## Pressure as a control parameter for the volume per atom of CdS (P6_3mc)

The target is a volume per atom of 24.459 Å³ for CdS (P6_3mc), within 0.030 Å³. The corresponding pressure is located by a sequence of Stillinger-Weber calculations in LAMMPS 22 Jul 2025. The available runs are restricted to 0, 0.5, 1 and 1.5 GPa, and no intermediate settings can be computed.

At 1.5 GPa, the first calculation yields 24.250 Å³. The current value is too low. It is known that pressure lowers the volume per atom. The search therefore moves to 1 GPa, which yields 24.439 Å³. With this result inside the tolerance, the search ends.